The lattice parameter a of ZrH2 (I4/mmm) depends on the pressure, and the task is to find the setting at which it equals 3.428 Å within 0.003 Å. All calculations use LDA in CP2K. The calculations are possible at the settings 0, 5, 10 and 15 GPa and at no others.

The search begins at 0 GPa, where the result is 3.488 Å. So far the value is too high. Since pressure usually shortens the lattice parameters, the next setting should lie on the side that corrects this, and 10 GPa was chosen. It gave 3.443 Å. By a linear estimate from the two most recent runs, the target lies at about 13.3 GPa. The calculation at the nearest available setting, 15 GPa, gives 3.426 Å. This is within the tolerance, and the search ends here after three runs.

All runs described in this section appear in the following table, listed in the sequence in which they were made.

| pressure (GPa) | a (Å) |
|---|---|
| 0 | 3.488 |
| 10 | 3.443 |
| 15 | 3.426 |